### Minimum direct gap of SiGeN2O (Cm) as a function of biaxial strain in the (001) plane

A target minimum direct gap of 3.701 eV, with a tolerance of 0.010 eV, is set for SiGeN2O (Cm). The required biaxial strain in the (001) plane is located by calculations with PBE in VASP. Runs are possible only at the following settings: -2.25, -1.5, -0.75 and 0 %.

The first run, at 0 %, gives 3.406 eV. The first run was made at one end of the available settings, and its value was too low. Only settings on one side remain, so -1.5 % was run next. It gave 3.601 eV. A straight-line estimate through the last two points gives about -2.27 %. The nearest available setting is -2.25 %, and it yields 3.701 eV. This is within the tolerance, and the search ends after three runs.